Task: find the biaxial strain in its plane at which the minimum direct gap of TlI (single layer) reaches 2.703 eV, within 0.010 eV. Calculations use LDA in SIESTA. Calculations are restricted to the settings 0, +1.5, +3 and +6 %.

Run 1 at 0 %: 2.463 eV.

Setting +1.5 % was chosen next. The first run, at the end of the available range, had given a value below the target, which leaves only settings on one side. The run with +1.5 % gives 2.505 eV.

Correct direction, insufficient step. Continuing to +6 % gives 2.697 eV.

This is within tolerance of the target, and the search ends.

Below is the complete list of runs, in the order in which they were performed.

| strain (%) | minimum direct gap (eV) |
|---|---|
| 0 | 2.463 |
| 1.5 | 2.505 |
| 6 | 2.697 |